At which number of layers does the minimum direct gap of WS2 (R3m) reach 1.92 eV, within 0.01 eV? We answer this with PBE+D3(BJ) calculations in GPAW 26.7.0. Only the settings 1, 2, 3 and 4 layers are available for runs.

The first run, at 4 layers, gives 1.69 eV.

The first result, taken at an end of the range, was too low. This leaves only one direction open. Running with 2 layers gives 1.85 eV.

The direction was right, the step too short. Going further to 1 layer gives 1.93 eV.

The deviation from the target of 1.92 eV is within the tolerance, so no further runs are needed.